### Finding the biaxial strain in the (11-20) plane at which TaNbC2 (P-6m2) attains a chosen density

This section concerns the biaxial strain in the (11-20) plane needed for the density of TaNbC2 (P-6m2) to reach 10.646 g/cm³, within a tolerance of 0.040 g/cm³. I ran PBE calculations in VASP 6.6.1 at successive settings. Calculations can be carried out only at the following settings: -2.4, -1.2, 0, +1.2 and +2.4 %.

I started the search at +2.4 %, which gave 10.285 g/cm³.

The value obtained so far was too low. Since stretching a crystal usually lowers its density, I chose +1.2 % as the next setting, which gave 10.458 g/cm³.

A linear estimate from the last two runs places the target near −0.1 %. I therefore ran at 0 %, the closest setting available, and obtained 10.632 g/cm³.

This lies within the tolerance around the target of 10.646 g/cm³, so I ended the search after three runs.